Which biaxial strain in the (001) plane brings the maximum zone-centre phonon frequency without LO shift of Si2Ge3Sn (I-4m2) to 367 cm⁻¹, within 1 cm⁻¹? The answer is sought with PBEsol in VASP. Calculations are available only at the following settings: -1.5, -0.75, 0, +0.75 and +1.5 %.

We start at +0.75 % and obtain 378 cm⁻¹. The value is above the target, but the direction is not yet known, so we try +1.5 %. This gives 367 cm⁻¹. The result is close enough to the target of 367 cm⁻¹, and the search stops here.